### Bulk modulus across crystals of space group C2/m that contain carbon

Question: which of 11 crystals of space group C2/m that contain carbon has a bulk modulus of 329.14 GPa, within 9.00 GPa? We calculate the bulk modulus one candidate at a time, using PBEsol in the unnamed plane-wave code.

We already have mean nearest-neighbour distances for all candidates from earlier calculations. They are listed below.

| candidate | mean nearest-neighbour distance (Å) |
|---|---|
| Ta6C5 | 2.145 |
| Mo6C5 | 2.074 |
| Mg2ZnC3N6 | 1.468 |
| Y2C3N6 | 1.425 |
| ZrTa4C5 | 2.217 |
| TiNbCN | 2.150 |
| SrScC4 | 1.679 |
| Ta2WC3 | 2.195 |
| TaNbC2 | 2.218 |
| Si4C | 2.025 |
| Ni2BC | 1.772 |

In earlier results for crystals of space group C2/m that contain carbon, candidates whose mean nearest-neighbour distance is larger mostly have a bulk modulus that is higher. We rely on this when choosing.

Candidate 1 is Mo6C5. It gives 221.18 GPa. The result is below the target. The next candidate should have a larger mean nearest-neighbour distance. We take TaNbC2, whose mean nearest-neighbour distance is 2.218 Å, and get 332.65 GPa. This is the crystal the search was after. It took two runs to find it.